For Ge (diamond), the share of Ge replaced by Si is sought at which its transverse speed of sound comes to 3.8 km/s, within 0.1 km/s, by means of PBEsol calculations performed with Quantum ESPRESSO 7.5. Calculations are available only at 0, 12.5, 50, 87.5 and 100 %, so the answer can be given only in terms of these settings.

The first run, at 87.5 %, gives 4.7 km/s. With the value too high and only one point available, it is unclear which way the setting should move, so a further run is made at 100 %, where the result is 5.1 km/s. A straight line through the last two runs reaches the target at about 59 %. The nearest available setting is 50 %, which gives 3.8 km/s. Since this agrees with the target of 3.8 km/s within the tolerance, no further runs are needed.